## Search over strain along [001] under uniaxial stress for a target volume per atom of GaBi (zinc blende)

The strain along [001] under uniaxial stress is sought at which the volume per atom of GaBi (zinc blende) comes to 32.02 Å³, to within 0.02 Å³. Runs use r2SCAN with GPAW 26.7.0. Calculations are available only at -1.6, -0.8, 0, +0.8 and +1.6 %.

The first run, at 0 %, gives 31.86 Å³. The value so far is too low. Since stretching a crystal usually gives it more volume, the next run uses +0.8 %, which gives 31.94 Å³. A linear estimate through the last two points gives about +1.60 %, so the next run is at +1.6 %. It yields 32.03 Å³. This satisfies the tolerance. No more settings are tried.